Goal: find, among 12 crystals of space group Pmm2, a crystal whose minimum direct gap is 0.512 eV give or take 0.040 eV. Method: PBE, code: FLEUR, one crystal per run. We did not relax the structures again here. They come from an earlier relaxation with PBEsol. Each candidate's mean atomic mass is known in advance and given below.

| candidate | mean atomic mass (u) |
|---|---|
| Al2In2Sb3P | 85 |
| Al4SbAs2P | 51 |
| BeCd2HgSe4 | 94 |
| AlInAsP | 62 |
| Al4SbAs3 | 57 |
| MgZnHg2Te4 | 125 |
| MgZnHg2S4 | 77 |
| BaTiSO2 | 50 |
| AlGaAsP | 51 |
| Mg3AsP | 36 |
| MgHgTeSe | 108 |
| AlTlAsP | 84 |

For crystals of space group Pmm2, earlier results show a minimum direct gap that is mostly smaller where the mean atomic mass is higher. We let this guide which candidate to try.

We begin with MgZnHg2Te4 and obtain 0.308 eV. Since we fell short, we look for a lower mean atomic mass. MgHgTeSe, at 108 u, gives 0.498 eV. The result lies within the tolerance, so this crystal is the one we wanted.